Among 14 crystals that contain aluminium, I am looking for one with a band gap of 0.994 eV, within 0.090 eV. I calculate the band gap one candidate at a time with PBEsol+D3 in GPAW 26.7.0. The crystal structures used here had already been relaxed with PBEsol before I ran these calculations.

For every candidate I already have the mean atomic mass, given in this table.

| candidate | structure | mean atomic mass (u) |
|---|---|---|
| Al3GaO6 | R32 | 25 |
| SrMg2Al | P4/mmm | 41 |
| Al2GaInN4 | P3m1 | 37 |
| Al2GaInO6 | Pm | 33 |
| AlInSbN | P3m1 | 69 |
| Al3InCd2O8 | Cm | 39 |
| Al3SbAs2 | Imm2 | 59 |
| Al2InAsP2 | P3m1 | 51 |
| Al3SbP2 | I-4m2 | 44 |
| Al2Ga6As7P | P3m1 | 64 |
| Al2GaInSe6 | Pm | 71 |
| Al4As3P | Amm2 | 45 |
| Zn2Al3InO8 | Cm | 32 |
| ZnAlGaSe4 | I-4 | 68 |

For crystals that contain aluminium, the band gap is mostly smaller where the mean atomic mass is higher, according to earlier results. This guided my choice.

The first calculation, for Al4As3P, gives 1.210 eV.

The value is above the target. I therefore chose Al2InAsP2, with its higher mean atomic mass of 51 u, and got 1.261 eV.

The result for Al2InAsP2 moved away from the target, against the rule of thumb, so the mean atomic mass is not all that counts. I continue the search. Since the result is too high, I moved to Al3SbAs2, whose mean atomic mass is higher at 59 u. The result is 0.965 eV.

This crystal meets the target of 0.994 eV, and I stopped the search here.